For SnS2 (CdI2 type), the band gap depends on the pressure. Runs with PBE+D3(BJ) in GPAW find the pressure that gives 1.05 eV, within 0.02 eV. The available settings are 0, 1.5, 3, 4.5 and 6 GPa. No other setting can be run.

The search starts at 0 GPa. The result is 1.23 eV. Run 1 was at an end of the available range. The value was too high. The search continues on the one remaining side. Setting 3 GPa gives 0.93 eV.

Drawing a straight line through the last two results points to about 1.8 GPa. The next run is at 1.5 GPa, the nearest possible. It gives 1.05 eV. The target 1.05 eV is met within the tolerance. The search ends here.